In this exercise, the pressure is varied until the density of CdPbTe2 (I4/mcm) equals 7.9 g/cm³ within 0.1 g/cm³. The values are calculated with SevenNet-0 using SevenNet 0.13.0. The admissible settings for a run are 0, 1.5, 3 and 4.5 GPa. No other values can be treated.

The calculation at 3 GPa, our starting point, gives 8.2 g/cm³. We know from physics that pressure raises the density. With the present value too high, the appropriate next setting is 1.5 GPa, and the calculation there gives 7.9 g/cm³. This value is close enough to 7.9 g/cm³, and the search is complete after two runs.